Determination of the pressure at which NaLiTa2S6 (R32) attains a specified volume per atom

This record addresses the following question: at which pressure does the volume per atom of NaLiTa2S6 (R32) reach 18.729 Å³, within 0.200 Å³? The answer is determined by calculations with PBEsol in VASP. The search is restricted to the computed settings, namely 0, 5, 10, 15 and 20 GPa.

A first calculation at 0 GPa gives 19.805 Å³. As pressure lowers the volume per atom, and the value obtained so far was too high, the search continued with 5 GPa. The result was 18.715 Å³. The result is close enough to 18.729 Å³, so no further runs are needed. The search took two runs. For reference, interpolation between the runs gives about 4.94 GPa for exactly 18.729 Å³.